Suppose a maximum zone-centre phonon frequency without LO shift of 1070 cm⁻¹ is required, within 20 cm⁻¹. Which of 16 crystals that contain oxygen provides it? We calculate candidates one at a time, using the unnamed plane-wave code with r2SCAN. The mean nearest-neighbour distance of each candidate is known from earlier calculations and is listed in the table below.

```
candidate             mean nearest-neighbour distance (Å)
LaYGa2O6 (P4/mmm)                                   2.067
Zn3CdSO3 (Pm)                                       2.029
SrTiO3 (R3c)                                        2.057
ScNbPb2O6 (P4/mmm)                                  2.143
LaAgO2 (R-3m)                                       2.139
Ba2TiTaO6 (Fm-3m)                                   2.189
HgO2 (Pa-3)                                         1.773
NaCa2Nb3O10 (P4/mmm)                                2.056
CaMgSi2O6 (C2/c)                                    1.729
Zn3CdO4 (P3m1)                                      1.985
TaNO (P2_1/c)                                       2.022
WMoO4 (Cmmm)                                        1.963
CaSnO3 (R-3)                                        2.102
CO2 (P4_12_12)                                      1.368
Ca2ZnO3 (P-3m1)                                     2.284
In2Si2O7 (C2/m)                                     1.715
```

To guide the choice, we use a trend from earlier results for crystals that contain oxygen: those with a larger mean nearest-neighbour distance mostly have a lower maximum zone-centre phonon frequency without LO shift. A first calculation on CaSnO3 returns 624 cm⁻¹. Too low, then. Next is CaMgSi2O6, whose mean nearest-neighbour distance of 1.729 Å is smaller, and it yields 1069 cm⁻¹. Since this crystal meets the target, the search is complete after two runs.